You wanted to know at which biaxial strain in the (001) plane SiGeO4 (Cc) has a density of 2.843 g/cm³, to within 0.007 g/cm³. I ran PBE in VASP at several settings to find out. The setup allows runs at -2.4, -1.6, -0.8 and 0 %, but not at any other setting.

The first run, at 0 %, gave 2.822 g/cm³. With the current value too low, and given that stretching a crystal usually lowers its density, the sensible next step was −1.6 %. It produced 2.901 g/cm³.

From a linear estimate through the last two runs, the target should be at about −0.43 %. At −0.8 %, the nearest available setting, the result was 2.859 g/cm³. Neither of the adjacent settings −0.8 % and 0 % gets within the tolerance, although 2.843 g/cm³ lies between what they give. The best of them is −0.8 %, with 2.859 g/cm³. By linear interpolation the target would be reached at about −0.45 %, which is not one of the available settings.

All of the runs above are collected here in the order I ran them.

```
strain (%)  density (g/cm³)
0                     2.822
−1.6                  2.901
−0.8                  2.859
```